**Crystals that contain cadmium screened by formation energy**

Calculations with r2SCAN in VASP were made for one candidate after another, to find among 10 crystals that contain cadmium one with a formation energy of -0.57 eV/atom within 0.09 eV/atom. Before the search, the mean nearest-neighbour distance of each candidate was known from earlier calculations. The values were these.

<table>
<tr><th>candidate</th><th>structure</th><th>mean nearest-neighbour distance (Å)</th></tr>
<tr><td>Zn2CdHgS4</td><td>Cm</td><td>2.386</td></tr>
<tr><td>BaCdF4</td><td>R-3m</td><td>2.395</td></tr>
<tr><td>MgZn3Cd2O6</td><td>P1</td><td>2.003</td></tr>
<tr><td>Cd2Ge2N3Cl3</td><td>R3</td><td>2.134</td></tr>
<tr><td>Cd7Pb</td><td>P4/mmm</td><td>3.128</td></tr>
<tr><td>CdAg</td><td>CsCl type</td><td>2.898</td></tr>
<tr><td>Zn2CdSe2S</td><td>P1</td><td>2.421</td></tr>
<tr><td>ZnCd3Se4</td><td>Pmc2_1</td><td>2.554</td></tr>
<tr><td>CdSiO3</td><td>R-3</td><td>1.868</td></tr>
<tr><td>CaCd2Sb2</td><td>P-3m1</td><td>2.961</td></tr>
</table>

The choice of candidates followed earlier results for crystals that contain cadmium, in which a larger mean nearest-neighbour distance mostly came with a higher formation energy.

The search started with BaCdF4, for which the result was -3.25 eV/atom.

This was too low, so a crystal with a larger mean nearest-neighbour distance came next: Cd7Pb, with 3.128 Å. It gave 0.05 eV/atom.

A linear estimate from the last two results placed the target near a mean nearest-neighbour distance of 2.990 Å. The closest remaining candidate was CaCd2Sb2, at 2.961 Å, which gave -0.59 eV/atom.

This crystal met the tolerance, and the search stopped after three runs.